# Selection of a crystal by maximum zone-centre phonon frequency without LO shift from crystals that contain antimony

This search looked for a crystal among 14 crystals that contain antimony whose maximum zone-centre phonon frequency without LO shift came to 341.6 cm⁻¹ within 10.0 cm⁻¹, calculating each candidate in turn with vdW-DF-cx in SIESTA 5.4.2.

Earlier calculations had already given the bulk modulus of every candidate. These values were as follows.

```json
[
  {"candidate": "Sb2S3", "structure": "R-3m", "bulk modulus (GPa)": 39.95},
  {"candidate": "GaTlSb2", "structure": "P-4m2", "bulk modulus (GPa)": 38.79},
  {"candidate": "GaIn3Sb2As2", "structure": "R3m", "bulk modulus (GPa)": 48.33},
  {"candidate": "RbCdSb", "structure": "P4/nmm", "bulk modulus (GPa)": 25.11},
  {"candidate": "Li2TaSbO6", "structure": "R3", "bulk modulus (GPa)": 132.95},
  {"candidate": "InB3Sb4", "structure": "P-43m", "bulk modulus (GPa)": 77.89},
  {"candidate": "Sb2Te3", "structure": "R-3m", "bulk modulus (GPa)": 46.77},
  {"candidate": "Al2SbAs", "structure": "P-4m2", "bulk modulus (GPa)": 59.17},
  {"candidate": "TlNiSb2", "structure": "P-4m2", "bulk modulus (GPa)": 45.08},
  {"candidate": "AlCdSbSe", "structure": "R3m", "bulk modulus (GPa)": 51.27},
  {"candidate": "AlHgSbSe", "structure": "R3m", "bulk modulus (GPa)": 51.84},
  {"candidate": "In2SbAs", "structure": "P-4m2", "bulk modulus (GPa)": 46.81},
  {"candidate": "GaSb", "structure": "zinc blende", "bulk modulus (GPa)": 49.13},
  {"candidate": "Sb2Se3", "structure": "R-3m", "bulk modulus (GPa)": 35.46}
]
```

For crystals that contain antimony, earlier results showed that the maximum zone-centre phonon frequency without LO shift was mostly higher where the bulk modulus was higher. The search made use of this.

GaTlSb2 was calculated first and gave 190.9 cm⁻¹.

A result that low called for a higher bulk modulus. The next candidate, Al2SbAs, with a bulk modulus of 59.17 GPa, gave 357.8 cm⁻¹.

A linear estimate from the last two results placed the target near a bulk modulus of 57.19 GPa. The closest remaining candidate was AlHgSbSe, at 51.84 GPa, which gave 338.4 cm⁻¹.

With this result, the crystal that had been sought was found after three runs.